The aim was to find, among 9 crystals that contain oxygen, one whose band gap is 4.774 eV to within 0.200 eV, calculating candidates one after another with r2SCAN+D4 in VASP. Each structure was first relaxed with PBEsol, and these calculations started from the result. For each candidate the mean atomic mass was known beforehand, as the table shows.

```
candidate  structure  mean atomic mass (u)
In3BiO6           R3                    65
CdBiBrO2      P2_1/m                    87
Rb2AlGaO4      F-43m                    41
AlGaO3           R32                    29
BNO4             I-4                    15
NaAgH2O2          Pm                    27
Ag2TeO3         C2/m                    65
Cs2IBrO6          Cm                    57
Al2O3           R-3c                    20
```

Among crystals that contain oxygen, a higher mean atomic mass has mostly gone with a smaller band gap in earlier results, and this guides which candidate to try.

The first candidate is BNO4, whose band gap comes out as 7.222 eV. The value is above the target, and the next candidate therefore has a higher mean atomic mass. For Rb2AlGaO4, with 41 u, the result is 3.822 eV. Joining the last two results by a straight line suggests a mean atomic mass of roughly 34 u. The closest remaining candidate is AlGaO3, at 29 u, which yields 4.825 eV. This lies within the tolerance around the target of 4.774 eV, so this crystal is the one sought, found after three runs.